Using PBEsol in the unnamed plane-wave code, we calculate the substitution energy of 14 phosphorus-doped crystals one after the other until one reaches 5.1 eV within 0.3 eV.

For each candidate, the change in volume per atom is already known from previous calculations. The table collects these values.

```
candidate,crystal structure,defect,change in volume (%)
Zn6Se5S,P3m1,"P-doped, cell of 48 atoms",0.004
GaIn3As4,R3m,"P-doped, cell of 32 atoms",-0.681
Ba3In2SeO5,P4/mmm,"P-doped, cell of 44 atoms",0.135
Mg2ZnCdO4,P4/mmm,"P-doped, cell of 32 atoms",4.656
SrBi2O6,P-31m,"P-doped, cell of 27 atoms",5.896
MgV2O6,C2/m,"P-doped, cell of 54 atoms",0.656
ZnGa2O4,spinel,"P-doped, cell of 28 atoms",4.846
Si2GeSn,P3m1,"P-doped, cell of 36 atoms",-0.618
GeSn,P-3m1,"P-doped, cell of 36 atoms",-0.070
Zr2TaSiC4,P3m1,"P-doped, cell of 32 atoms",-0.240
CdSnSb2,R3m,"P-doped, cell of 28 atoms",-2.025
ZnCu2GeS4,Pmn2_1,"P-doped, cell of 32 atoms",0.156
Sr3Al2O6,I4/mmm,"P-doped, cell of 44 atoms",4.206
IrS2,Pnma,"P-doped, cell of 48 atoms",-0.222
```

Earlier results for phosphorus-doped crystals show that those with a larger change in volume per atom mostly have a higher substitution energy. This guides the choice of candidates. The first candidate is P-doped GaIn3As4, and its substitution energy comes out as -0.1 eV. Since the result falls short of the target, the next candidate has a larger change in volume per atom. We take P-doped Sr3Al2O6 (4.206 %) and find 7.6 eV. We are above the target and move to P-doped MgV2O6, whose change in volume per atom of 0.656 % is smaller. This gives 5.3 eV. The crystal therefore satisfies the condition, and the search stops here.